We determine the biaxial strain in the (001) plane for which the band gap of ScAlO3 (C2/m) equals 3.997 eV within 0.004 eV, and we do so by running PBE calculations in VASP 6.6.1. Only the settings -2.25, -1.5, -0.75 and 0 % are open to us for calculations.

At 0 %, our first run yields 4.024 eV. I start at one end of the range, and the result is too high. This leaves settings on one side only. With -1.5 %, the value becomes 3.966 eV.

A linear estimate from the last two points puts the target at about -0.70 %. The closest setting available is -0.75 %, and it yields 3.995 eV. This meets the target of 3.997 eV within the tolerance, and the search finishes after three runs.